Here it is shown how one of 10 crystals that contain strontium can be found with a band gap within 0.2 eV of 7.8 eV. Each calculation is made with DD-RSH-CAM in VASP and covers a single candidate. The structures were not relaxed in these calculations. They had already been relaxed with HSE06.

The mean atomic mass of each candidate is already known and is listed in the following table.

| candidate | structure | mean atomic mass (u) |
|---|---|---|
| Sr2SiO4 | I4/mmm | 38.2 |
| SrPb3O4 | I4mm | 96.7 |
| SrCu2O2 | I4_1/amd | 49.3 |
| SrMnWO6 | P312 | 46.9 |
| SrSiAs2 | I-42d | 66.4 |
| SrTiO3 | R-3c | 36.7 |
| SrZrO3 | R-3c | 45.4 |
| SrNbNO2 | P4mm | 45.3 |
| SrCaF4 | P4/mmm | 33.9 |
| Sr2PbO4 | I4/mmm | 63.8 |

Earlier results for crystals that contain strontium show that those with a higher mean atomic mass mostly have a smaller band gap. This is used to guide the choice of the next candidate.

The search is started with SrCu2O2. Its band gap comes out as 4.0 eV.

This result is too low, so a crystal with a lower mean atomic mass is chosen next: SrTiO3, whose mean atomic mass is 36.7 u. It gives 4.3 eV.

The value is too low. The next candidate is therefore SrCaF4, whose mean atomic mass of 33.9 u is lower, and 13.1 eV is found for it.

Here a search is seen to end without a result. The guiding rule and the values obtained so far suggest that the wanted mean atomic mass lies between 33.9 u and 36.7 u. However, no remaining candidate has a mean atomic mass in this window, so no further run is made. The closest value, 4.3 eV, belongs to SrTiO3.